Finding the pressure that gives HfNiSi (half-Heusler) the wanted minimum optical phonon frequency

The question is at which pressure the minimum optical phonon frequency of HfNiSi (half-Heusler) reaches 252 cm⁻¹, within 2 cm⁻¹. We answer it with r2SCAN calculations in VASP 6.6.1. Runs exist for 0, 4, 8 and 16 GPa. Those are the only settings we can pick from.

So first we try 0 GPa. That gives 243 cm⁻¹.

So the opening run was at the edge of the range, and it gave too low a value. There is no room to go further out, which means every remaining candidate is on one side. We take 4 GPa next and get 253 cm⁻¹.

At 4 GPa, with 253 cm⁻¹, we're within the tolerance, and we can stop after two runs.